**Screening crystals of four elements by effective electron mass**

The question was which of 10 crystals of four elements reaches an effective electron mass of 1.47 mₑ within 0.03 mₑ, and we answered it by calculating one candidate at a time with r2SCAN in the unnamed code. From earlier calculations, the candidates have the following values of band gap.

| candidate | structure | band gap (eV) |
|---|---|---|
| KNaAl2Te4 | I422 | 1.97 |
| AuCSN | R3m | 1.37 |
| Ba3Nb2ZnO9 | P-3m1 | 3.36 |
| MgPb2TeO6 | Fm-3m | 3.36 |
| Mg2ZnSe2S | I-4m2 | 2.75 |
| Li8SeS3O16 | P1 | 5.58 |
| KLaHf2S6 | P4/mmm | 0.81 |
| Ba3Hf2SnO9 | P4/mmm | 3.40 |
| K2TlBi3S6 | C2/m | 1.39 |
| YSc2GaN4 | I4/mmm | 0.90 |

Among crystals of four elements, a larger band gap has mostly gone with a larger effective electron mass in earlier results, and this guides which candidate to try.

Starting with Ba3Nb2ZnO9, we obtain 0.93 mₑ. As this falls short of the target, we moved to Li8SeS3O16, a crystal with a larger band gap (5.58 eV), which gives 1.49 mₑ. This is within the tolerance, so the crystal sought has been found after two runs.